The aim is a uniaxial stress of 1.29 GPa for AlCuS2 (I-42d), within 0.10 GPa, by changing the strain along [001] under uniaxial stress. Each setting was calculated with PBE, using VASP 6.6.1. Since the calculations can only be done at -2, -1, +1 and +2 %, the question really comes down to which of these settings gets closest.

I started at +1 %, which gives 0.62 GPa.

The current result is too low, and more stretching needs more tensile stress. Putting those two together, the next setting to try was +2 %. It gave 1.26 GPa.

That is within the tolerance, so the search stops here.